For Mn3FeP4 (Pm), the aim is to find the biaxial strain in the (010) plane at which the net spin moment per atom becomes 0.552 μB, within 0.004 μB. This was done with PBE, using GPAW 26.7.0. I should say that runs are possible at -0.75, 0, +0.75 and +1.5 % and at nothing in between.

Starting at 0 %, the result was 0.566 μB. That is too high, and from one run alone it isn't clear which way to go, so the second run was at +0.75 %. It gave 0.552 μB. This result is close enough to 0.552 μB, so no further runs are needed. The search took two runs in total.